### Target mean nearest-neighbour distance of SrTiO3 (cubic perovskite): search over the pressure

We search for the pressure that gives SrTiO3 (cubic perovskite) a mean nearest-neighbour distance of 2.062 Å within 0.003 Å. The mean nearest-neighbour distance is calculated with PET-MAD-S 1.6 in UPET 0.3.1. Only the settings 0, 4, 8, 12 and 16 GPa are available for calculation.

Starting at 0 GPa, the result is 2.115 Å. The search has so far given a value that is too high. We used the fact that pressure usually brings the atoms closer together to choose the next setting. That setting is 8 GPa. The result is 2.086 Å. Drawing a straight line through the last two runs gives about 14.6 GPa. At 16 GPa, the nearest available setting, the result is 2.061 Å. This result matches the target of 2.062 Å within the tolerance. The search ends here, after three runs.